Selecting from crystals that contain tellurium by volume per atom

We search among 13 crystals that contain tellurium for one with a volume per atom of 20.2 Å³ within 0.5 Å³, computing one candidate at a time with PET-OMat-S in UPET. For each candidate we already know the mean atomic mass, given below:

| candidate | mean atomic mass (u) |
|---|---|
| Cd3Te2S (P3m1) | 104 |
| Ga2TeS2 (I4/mmm) | 66 |
| GaCuTe2 (R-3m) | 97 |
| BeCd4Te4Se (R3m) | 105 |
| MnCuTeSe (R3m) | 81 |
| ZnSnTeSe (Pm) | 98 |
| Cd5Te2Se2S (R3m) | 101 |
| Ge2Sn2TeSe3 (Cm) | 93 |
| Ga2GeTe2Se2 (I-4m2) | 89 |
| FeGe3Te2SeS (Pm) | 80 |
| In6Te2SeS12 (I4/m) | 67 |
| Ta3Te5Se (Cm) | 140 |
| TlBiTe2 (R-3m) | 167 |

Earlier results indicate that, among crystals that contain tellurium, the volume per atom is mostly larger when the mean atomic mass is higher. We let this guide the search.

We start with Ga2GeTe2Se2. The calculation gives 25.8 Å³. The result lies above the target. We move to a lower mean atomic mass and choose Ga2TeS2 (66 u), which yields 20.5 Å³. With its value inside the tolerance around the target of 20.2 Å³, this crystal completes the search after two runs.